This section looks for the pressure that gives Hf3Ti3N4 (R32) a lattice parameter a of 5.2871 Å, allowing a tolerance of 0.0060 Å. The calculations were carried out with PET-OMat-S in UPET. It should be said that runs could only be carried out at 0, 4, 8 and 16 GPa, and no intermediate settings were considered.

The search began with a run at 8 GPa, giving 5.3452 Å.

It is known that pressure usually shortens the lattice parameters. As the result up to this point was too high, this pointed towards 16 GPa, which gave 5.2891 Å. Since this is within the tolerance, the search stopped at this point, having taken two runs.